What we set out to find was the share of Ge replaced by Pb that brought the volume per atom of ScTaGe4 (F222) to 19.688 Å³ within 0.400 Å³, using PBE calculations in CP2K 2026.2. Only the settings 0, 25, 50, 75 and 100 % are admissible for the calculations.

We started at 0 % and got 17.373 Å³.

That first run, at the outermost setting, gave a value that was too low. Nothing lay past it, so we went the other way to 50 %, and the result was 21.580 Å³.

We drew a straight line through the last two points, which hit the target near 28 %. We ran at 25 %, the closest setting we had, and got 19.560 Å³.

That was within the tolerance, so we stopped there.